### Determination of the biaxial strain in the (010) plane that yields a target band gap in Si2GeN4 (Cc)

The aim is to identify the biaxial strain in the (010) plane for which Si2GeN4 (Cc) exhibits a band gap of 2.96 eV within 0.01 eV. The calculations employ PBE as implemented in GPAW 26.7.0. The set of settings at which runs were possible comprises -1, -0.5, 0, +0.5 and +1 % and no others.

We begin at 0 %, which gives 3.13 eV.

This value is too high, and since a single run does not indicate the direction of change, a second run is made at +0.5 %. It gives 3.06 eV.

A straight line through the last two runs reaches the target at approximately +1.21 %. The nearest available setting, +1 %, gives 2.97 eV.

This falls within the tolerance, and the search is accordingly concluded.

The following table summarises all runs in the order in which they were performed.

| strain (%) | band gap (eV) |
|---|---|
| 0 | 3.13 |
| 0.5 | 3.06 |
| 1 | 2.97 |